Finding the biaxial strain in the (0001) plane that gives Ga5As4P (R3m) the wanted mean nearest-neighbour distance

The aim is to locate the biaxial strain in the (0001) plane for which Ga5As4P (R3m) has a mean nearest-neighbour distance of 2.4330 Å, accurate to 0.0006 Å, and VASP calculations at the r2SCAN level serve this purpose. It should be kept in mind that the available settings are limited to 0, +0.5, +1 and +1.5 %.

A calculation at 0 % provides the starting value of 2.4227 Å.
The result so far was too low, and since stretching a crystal usually moves its atoms apart, the next run used +0.5 %, which gave 2.4291 Å.
Drawing a straight line through the last two points suggests roughly +0.80 %, so the run is made at the nearest setting, +1 %, which yields 2.4331 Å.
The result is therefore close enough to the target, and the search concluded after three runs.